Using PET-OMAD-S in UPET 0.3.1, we search for the biaxial strain in the (001) plane that gives Ge2SnN4 (Imma) a mean nearest-neighbour distance of 1.9441 Å, within a tolerance of 0.0010 Å. Only the settings -2, -1, 0, +1 and +2 % can actually be computed here.

The first run, at 0 %, gives 1.9594 Å. The current value is too high. From physics, stretching a crystal usually moves its atoms apart, so the search moves on to -2 %. The result is 1.9436 Å. That is within the tolerance, so the search ends here after two runs.